This example asks at which strain along [110] under uniaxial stress the uniaxial stress of SiO2 (rutile) equals 6.0 GPa, to within 1.0 GPa. We answer it by calculations in VASP 6.6.1 with PBEsol. Calculations are available only at the following settings: -2, -1, +1 and +2 %.

The first run, at −2 %, gives −12.5 GPa.

The value so far is too low. Since more stretching needs more tensile stress, the next setting should lie on the side this indicates, so we try +1 %. It gives 5.4 GPa.

This is within the tolerance of the target, so the search ends here.